## Target substitution energy among point defects in crystals that contain silicon

This page records a search among 8 point defects in crystals that contain silicon for a substitution energy of 1.120 eV, with a tolerance of 0.090 eV. Each candidate is calculated in turn with r2SCAN+D4 in the unnamed plane-wave code. From previous calculations, the change in volume per atom of each candidate is as follows.

\begin{tabular}{lrrr}
\hline
candidate & crystal structure & defect & change in volume (\%) \\
\hline
ZnCdSi2P4 & I-4 & Au-doped, cell of 40 atoms & -0.789 \\
ZnSiN2 & Pna2\_1 & Cu-doped, cell of 32 atoms & -0.140 \\
Mg2SiO4 & P-3m1 & F-doped, cell of 42 atoms & 1.843 \\
SiS2 & I-42d & In-doped, cell of 48 atoms & 1.296 \\
Ca3SiO & Imma & S-doped, cell of 30 atoms & 5.788 \\
SiC & P6\_3mc & Bi-doped, cell of 32 atoms & 4.477 \\
CdCuAgSiTe4 & I-4 & Au-doped, cell of 40 atoms & -0.947 \\
InCuSiSe4 & I-4 & Ga-doped, cell of 35 atoms & 0.109 \\
\hline
\end{tabular}

Among point defects in crystals that contain silicon, a larger change in volume per atom has mostly gone with a higher substitution energy in earlier results. We use this to choose the next candidate.

1. The search begins with S-doped Ca3SiO, giving 3.380 eV.
2. Too high, then, so we look for a smaller change in volume per atom and pick F-doped Mg2SiO4 (1.843 %). The result is 3.087 eV.
3. Since the value is too high, a crystal with a smaller change in volume per atom comes next. That is Au-doped ZnCdSi2P4, at −0.789 %, and it yields 1.044 eV.

This crystal is the one sought, which ends the search after three runs.